Finding the thickness of a film with (100) faces that gives Si3GeC2 (Imm2) the wanted surface energy

For Si3GeC2 (Imm2), I'm looking for the thickness of a film with (100) faces that gives a surface energy of 1.27 J/m² ± 0.02 J/m², using PBE in VASP. The settings we could run are 4.9, 6.5, 8.1 and 9.7 Å. Nothing in between was computed.

Run 1 at 8.1 Å comes out at 1.37 J/m². That's too high, and one run doesn't show which way to go, so the next is at 4.9 Å. It gives 1.60 J/m². That step went the wrong way. Trying 9.7 Å on the other side gives 1.28 J/m². Close enough to the target of 1.27 J/m². Done after three runs.